## Al5Ga3Sb4As4 (Cm): adjusting share of Ga replaced by In to reach a chosen lattice parameter b

At which share of Ga replaced by In does the lattice parameter b of Al5Ga3Sb4As4 (Cm) come to 8.5656 Å, within 0.0100 Å? We answer this with HSE06 runs in the unnamed plane-wave code. We can run the calculations only at 0, 33.3, 66.7 and 100 %.

Starting point 0 %. Result: 8.4134 Å.
Since the first run already uses an extreme setting and its value is too low, the search can only move one way. 33.3 % is next and gives 8.4915 Å.
From the last two runs a straight line gives roughly 65 %. We take 66.7 % as the nearest setting. Result: 8.5642 Å.
This is within the tolerance, so the search stops here.